### A crystal with the wanted minimum direct gap among crystals that contain sulfur

Which of the 15 crystals that contain sulfur has a minimum direct gap of 0.99 eV, give or take 0.07 eV? I checked one candidate at a time with WC calculations in Quantum ESPRESSO. These calculations start from structures that had already been relaxed with PBE. Each candidate's mean atomic mass was known in advance:

| candidate | mean atomic mass (u) |
|---|---|
| HfTiPb2S6 (Pmm2) | 83 |
| Li2CuTeS3I (Cm) | 54 |
| MgZn3Se2S2 (P3m1) | 55 |
| CuAgS (Cmcm) | 68 |
| KBiS2 (R-3m) | 78 |
| MgPb2S3 (P-3m1) | 89 |
| In2CdS4 (spinel) | 67 |
| NaS2N (Imm2) | 25 |
| Pb3SeS2 (I4/mmm) | 127 |
| CuAg2TeS3I (Cm) | 79 |
| Sc2CS (P3m1) | 33 |
| Na2ZnS2 (P2_1/c) | 35 |
| Zn5SeS4 (R3m) | 53 |
| SnPbTeS (Cm) | 121 |
| Cs2Al2SO3 (R-3m) | 50 |

To choose, I relied on what earlier results show for crystals that contain sulfur: where the mean atomic mass is higher, the minimum direct gap is mostly smaller. Starting with MgZn3Se2S2, I got a minimum direct gap of 1.28 eV. To bring the value down, I chose In2CdS4, with a higher mean atomic mass of 67 u, and it gave 0.97 eV. That puts it within the tolerance, so I stopped the search with this crystal.